We have 9 films that contain niobium. We want one with a density of states near the Fermi level of 0.79 states/eV per atom, give or take 0.01 states/eV per atom. Each candidate is calculated separately with PBE in Quantum ESPRESSO.

Earlier calculations give the mean nearest-neighbour distance of each candidate. The table below lists these values.

```json
[
  {"candidate": "Ta2NbRu3(110)", "crystal structure": "P4/mmm", "film": "4.3 Å", "mean nearest-neighbour distance (Å)": 2.593},
  {"candidate": "NbAlRu2(110)", "crystal structure": "P4/mmm", "film": "6.6 Å", "mean nearest-neighbour distance (Å)": 2.610},
  {"candidate": "NbPd2MoSi2(100)", "crystal structure": "Pmn2_1", "film": "5.6 Å", "mean nearest-neighbour distance (Å)": 2.450},
  {"candidate": "Nb2VCN2(001)", "crystal structure": "I4/mmm", "film": "13.4 Å", "mean nearest-neighbour distance (Å)": 2.082},
  {"candidate": "NbB(001)", "crystal structure": "Cmcm", "film": "6.3 Å", "mean nearest-neighbour distance (Å)": 2.050},
  {"candidate": "ZrTiNbN3(010)", "crystal structure": "Imm2", "film": "8.9 Å", "mean nearest-neighbour distance (Å)": 2.144},
  {"candidate": "NbWCN(11-20)", "crystal structure": "P3m1", "film": "5.9 Å", "mean nearest-neighbour distance (Å)": 2.093},
  {"candidate": "Ti2NbN3(100)", "crystal structure": "C2/m", "film": "6.5 Å", "mean nearest-neighbour distance (Å)": 2.062},
  {"candidate": "Nb5VN3(010)", "crystal structure": "Cm", "film": "18.2 Å", "mean nearest-neighbour distance (Å)": 2.084}
]
```

Earlier work on films that contain niobium gives us a hint. If the mean nearest-neighbour distance is larger, the density of states near the Fermi level is mostly higher as well. We follow this hint when choosing. The first candidate is NbWCN(11-20). Its density of states near the Fermi level comes out as 0.63 states/eV per atom. This falls short of the target. Next we look for a larger mean nearest-neighbour distance. We take ZrTiNbN3(010), whose mean nearest-neighbour distance is 2.144 Å. It yields 0.50 states/eV per atom. With ZrTiNbN3(010), we got further from the target. The rule of thumb did not work here. Other things besides the mean nearest-neighbour distance matter. The search goes on. With the value below the target, a candidate with a larger mean nearest-neighbour distance is needed, and NbPd2MoSi2(100) (2.450 Å) gives 0.80 states/eV per atom. This crystal fits. The search is over.